Search over biaxial strain in the (001) plane for a target minimum direct gap of Zr3HfO8 (Amm2)

Which biaxial strain in the (001) plane gives Zr3HfO8 (Amm2) a minimum direct gap of 4.02 eV, to within 0.02 eV? This is determined by calculations with PBEsol in GPAW. No settings other than -1.5, -0.75, 0, +0.75 and +1.5 % can be run.

A first calculation at 0 % yields 4.17 eV. This is above the target. One run does not show which way to go, so a second run is made at −0.75 %. It gives 4.22 eV. A linear estimate from the last two runs puts the target near +2.25 %. The next run is at +1.5 %, the closest setting available, and gives 3.85 eV. From the last two runs, a linear estimate gives roughly +0.47 %. The closest setting that can be used is +0.75 %. It yields 4.01 eV. This is within the tolerance, and the search ends after four runs.